Matching the volume per atom of Lu (hcp) to a target value through the biaxial strain in the (0001) plane

At which biaxial strain in the (0001) plane does the volume per atom of Lu (hcp) come to 29.3 Å³, within 0.1 Å³? This is determined with r2SCAN in VASP 6.6.1. Calculations are available for 0, +1, +2 and +3 % only.

The first calculation, at 0 %, results in 29.1 Å³. It is known that stretching a crystal usually gives it more volume. As the current value is too low, +2 % is run next and gives 30.1 Å³. As the target falls between the values obtained at 0 % and +2 %, +1 % is chosen next, lying between them. The result is 29.6 Å³. The search ends without a match. Between the adjacent settings 0 % and +1 % the target of 29.3 Å³ is crossed, but both results are outside the tolerance. The nearest is 0 % with 29.1 Å³, and interpolation suggests about +0.4 %.

Each run described above is listed in the table, in order of execution.

| strain (%) | volume per atom (Å³) |
|---|---|
| 0 | 29.1 |
| 2 | 30.1 |
| 1 | 29.6 |